Strain along [001] under uniaxial stress that gives BaCaCl2F2 (P4mm) the wanted minimum direct gap

Calculations with HSE06@PBE in GPAW are used to find a suitable strain along [001] under uniaxial stress for BaCaCl2F2 (P4mm). The target is a minimum direct gap of 6.466 eV. The tolerance is 0.005 eV. Structure relaxation was done in a separate step with LDA. The available settings are limited to -1.6, -0.8, 0, +0.8 and +1.6 %.

The starting setting is -0.8 %. The calculated value there is 6.534 eV. The first value exceeds the target. To find the direction, a second run is made at 0 %. Its result is 6.509 eV.

A straight line through the last two runs reaches the target at about +1.38 %. The nearest available setting is +1.6 %. The run at +1.6 % gives 6.463 eV. The result is close enough to the target. The search finishes after three runs.